Searching crystals of space group Amm2 that contain phosphorus for a given volume per atom

Among 11 crystals of space group Amm2 that contain phosphorus, I looked for one with a volume per atom of 12.08 Å³ to within 0.50 Å³, running PBE in VASP on one candidate after the other.

Here is the mean atomic mass for all candidates, which was known beforehand.

| candidate | mean atomic mass (u) |
|---|---|
| Al2Ga2AsP3 | 45 |
| Al3BSbAs2P | 49 |
| SiPN3 | 20 |
| Au4GePbP4 | 119 |
| MnPd3Rh3P4 | 73 |
| AlGa3Bi2P2 | 90 |
| SnPN3 | 38 |
| AlIn3BiP3 | 84 |
| AlGa3As2P2 | 56 |
| AlGa3Sb2P2 | 68 |
| Cr2PI | 65 |

Earlier results for crystals of space group Amm2 that contain phosphorus show that those with a higher mean atomic mass mostly have a larger volume per atom. That guides the choice of the next candidate.

The first candidate is Al2Ga2AsP3, with a volume per atom of 21.52 Å³. The result is above the target, so I moved to a crystal with a lower mean atomic mass, namely SiPN3 at 20 u. It gives 11.02 Å³. The result is below the target, so I moved to a crystal with a higher mean atomic mass, namely SnPN3 at 38 u. It gives 14.08 Å³. The closest we got was 11.02 Å³ for SiPN3. Based on the computed values and the rule the search followed, the mean atomic mass we are looking for should lie between 20 u and 38 u. There is no untried candidate in that range, so the search stops here.